**Tuning the density of Sn (diamond) through the biaxial strain in the (001) plane**

Calculations with PBEsol in VASP are used to find the biaxial strain in the (001) plane at which Sn (diamond) has a density of 5.68 g/cm³, to within 0.01 g/cm³. At settings other than -1.5, -0.75, 0, +0.75 and +1.5 %, no runs could be done.

At 0 %, the first calculation gives 5.64 g/cm³.

Up to this point the value was too low. It is known that stretching a crystal usually lowers its density, so the search moved to -0.75 % and obtained 5.68 g/cm³.

This meets the target within the tolerance, which ended the search.